The task is to find which of 10 crystals that contain chromium reaches a bulk modulus of 151 GPa ±7 GPa. Candidates are run one by one with SevenNet-0 in SevenNet 0.13.0. Each candidate's volume per atom, from earlier calculations:

```
candidate,volume per atom (Å³)
Nb2Cr2CN (P4mm),11.314
VCr2N3 (P-6m2),8.469
CrMoO6 (P4/mmm),13.431
CrBe12 (I4/mmm),8.192
Cr3Fe4 (C2/m),11.299
LaCrO3 (P6_3/mmc),14.643
NaCrTe2 (R-3m),26.628
NbCr2C3 (P-3m1),9.435
YCrO3 (R3c),11.590
Cr5Ni4Pt (P4/mmm),11.843
```

Earlier results for crystals that contain chromium show that a larger volume per atom mostly goes with a lower bulk modulus, which guides the choice here.

1. Starting with CrBe12: 164 GPa.
2. Since the value is too high, the next candidate is VCr2N3, whose volume per atom is larger (8.469 Å³). Result: 358 GPa.
3. The result of VCr2N3 moved away from the target, so the volume per atom is only part of the picture. Since the value is too high, the next candidate is LaCrO3, whose volume per atom is larger (14.643 Å³). Result: 135 GPa.
4. By a linear estimate the target needs a volume per atom of about 14.200 Å³. I ran CrMoO6 (13.431 Å³), the nearest remaining, and got 150 GPa.

It matches 151 GPa, which ends the search after four runs.